**Thickness of a film with (110) faces as a control on the mean nearest-neighbour distance of AlP (zinc blende)**

This search looks for the thickness of a film with (110) faces that brings the mean nearest-neighbour distance of AlP (zinc blende) to 2.349 Å within 0.001 Å. All runs use r2SCAN in VASP 6.6.1. Only the settings 5.8, 9.7, 13.5 and 17.4 Å were available for the runs.

With the setting at 13.5 Å, the first result is 2.343 Å.

This is too low, and one run does not show which way to go, so a second run is made at 9.7 Å. It gives 2.337 Å.

Moving the wrong way, the value drifted from the target, so the search turns to 17.4 Å, which gives 2.348 Å.

That result lies close enough to 2.349 Å, so no further run is needed.